Minimum direct gap of MoS2 (2H-MoS2 type) as a function of biaxial strain in the plane normal to [001]

For MoS2 (2H-MoS2 type), the minimum direct gap is to be brought to 1.72 eV, within 0.01 eV, by choice of biaxial strain in the plane normal to [001]. Each run is a calculation with PBE+D3(BJ) in the unnamed plane-wave code. Only the following settings are available for calculation: -1.01, -0.24, 0 and +0.52 %.

At -1.01 %, the first run yields 1.82 eV.

The first run used a setting at one end of the range, and its value was too high. Only settings on one side remain, so the next run uses 0 %. It gives 1.70 eV.

A line through the last two points meets the target at about -0.17 %. The run at -0.24 %, the nearest setting, yields 1.73 eV.

This meets the target 1.72 eV within the tolerance. The search ends, having taken three runs.